For WSeS (P3m1), we seek the biaxial strain in the (0001) plane that brings the effective hole mass to 0.69 mₑ, allowing a deviation of 0.01 mₑ. The values come from VASP calculations with PBE+D3(BJ). Calculations are available at 0, +0.8, +1.6 and +2.4 % and at no other settings.

A first calculation is made at 0 % and returns 0.84 mₑ. The first run was placed at one end of the range of settings, and its result came out too high. Only settings on one side are left to try, so the search moves to +0.8 %, which gives 0.78 mₑ.

Since the value moved towards the target without getting there, +1.6 %, further in the same direction, is tried next and gives 0.75 mₑ. Moving the same way as before, but further, the next run at +2.4 % gives 0.69 mₑ. This lies within the tolerance of the target, and the search ends after four runs.